Search for a specified density among crystals of space group P1

Calculations with PBE in VASP 6.6.1 are used to search 11 crystals of space group P1 for a density of 5.46 g/cm³, within 0.20 g/cm³. One candidate is calculated at a time. For all candidates, the mean atomic mass is available in advance, as given in the following table.

| candidate | mean atomic mass (u) |
|---|---|
| Si2Sn | 58.29 |
| MgZnBeCdTe4 | 90.19 |
| Hf2O3 | 81.00 |
| NaLaMnMoO6 | 40.88 |
| P4C | 27.18 |
| Na3SF | 24.01 |
| AlH4 | 6.20 |
| TaSi6 | 49.92 |
| K2Sm | 76.19 |
| AlGa3O6 | 33.21 |
| In2SbSe3 | 98.05 |

For crystals of space group P1, earlier results indicate that the density is mostly higher where the mean atomic mass is higher. This trend is used to select the next candidate.

Starting with K2Sm, the calculation yields a density of 2.45 g/cm³.

Since the result falls short of the target, the next candidate should have a higher mean atomic mass. This is In2SbSe3 (98.05 u), which gives 6.13 g/cm³.

A straight line through the last two results puts the target at a mean atomic mass of about 94.07 u. Of the remaining candidates, MgZnBeCdTe4 comes nearest (90.19 u), and it gives 4.94 g/cm³.

The results to date indicate that the sought crystal would have its mean atomic mass in the range 90.19 u to 98.05 u. This follows from the rule that directed the search. Of the candidates still untried, none falls within this range. The best result obtained was 4.94 g/cm³, for MgZnBeCdTe4.